Using PBEsol in VASP, I vary the biaxial strain in the (001) plane until the in-plane stress of CsCl (CsCl type) is 0.329 GPa to within 0.060 GPa. For this, I am restricted to runs at -1.5, -0.75, +0.75 and +1.5 %.

I started at +1.5 % and got 0.608 GPa. Result is too high. From physics, more stretching needs more tensile stress. Next I ran -0.75 %, and it gave -0.324 GPa. The linear estimate from the last two runs is about +0.83 %. I used +0.75 %, the closest setting, and got 0.311 GPa. That matches 0.329 GPa within tolerance. Done.